# Selecting among crystals of space group I-42d by density

The aim is to find, among 10 crystals of space group I-42d, a crystal whose density comes to 4.11 g/cm³ within 0.10 g/cm³. The density of one candidate at a time is calculated with PBEsol in VASP.

The table below gives the mean atomic mass of each candidate, which was already known before the search began.

```json
[
  {"candidate": "BeSiAs2", "mean atomic mass (u)": 46.7},
  {"candidate": "NaBO2", "mean atomic mass (u)": 16.4},
  {"candidate": "Cd2TeS", "mean atomic mass (u)": 96.1},
  {"candidate": "ZnBeS2", "mean atomic mass (u)": 34.6},
  {"candidate": "GeO2", "mean atomic mass (u)": 34.9},
  {"candidate": "Mg2SiO4", "mean atomic mass (u)": 20.1},
  {"candidate": "CO2", "mean atomic mass (u)": 14.7},
  {"candidate": "GaInSb2", "mean atomic mass (u)": 107.0},
  {"candidate": "WS2", "mean atomic mass (u)": 82.7},
  {"candidate": "Mg2TeSe", "mean atomic mass (u)": 63.8}
]
```

Among crystals of space group I-42d, earlier results indicate that a higher mean atomic mass mostly goes with a higher density, so the search was steered by the mean atomic mass of each candidate.

For WS2, the first crystal tried, the result is 6.50 g/cm³. That result is too high, so the next candidate is a crystal with a lower mean atomic mass: NaBO2, whose mean atomic mass is 16.4 u. It gives 3.21 g/cm³. A straight line through the last two results puts the target at a mean atomic mass of about 34.5 u. Of the candidates left, ZnBeS2 comes closest, with 34.6 u, and gives 3.48 g/cm³. The value falls short, so BeSiAs2 is calculated next, as its mean atomic mass of 46.7 u is higher. This gives 4.12 g/cm³. With this the search ended, since this crystal meets the target of 4.11 g/cm³, after four runs in total.